At which biaxial strain in the (001) plane does the mean nearest-neighbour distance of Si3Ge (P-4m2) reach 2.358 Å, within 0.001 Å? I answer this with r2SCAN calculations in GPAW 26.7.0. You can choose among -2.4, -1.6, -0.8 and 0 %, since these are the settings at which runs can be done.

The first calculation is at 0 %. It gives 2.374 Å. The current result is too high. I use the fact that stretching a crystal usually moves its atoms apart to choose the side, and run -1.6 %. The result is 2.358 Å. This meets the target of 2.358 Å within the tolerance, and the search stops.